For NaLaZr2O6 (Imm2), we seek the strain along [010] under uniaxial stress that brings the mean nearest-neighbour distance to 2.142 Å, allowing a deviation of 0.001 Å. The values come from UPET 0.3.1 calculations with PET-MAD-S 1.6. Calculations are available at -1, 0, +1 and +2 % and at no other settings.

The first run, at +1 %, gives 2.150 Å.

So far the result is too high. It is known that stretching a crystal usually moves its atoms apart, and this points the search toward -1 %. The value there is 2.142 Å.

That is close enough to the target of 2.142 Å, so no further run is needed.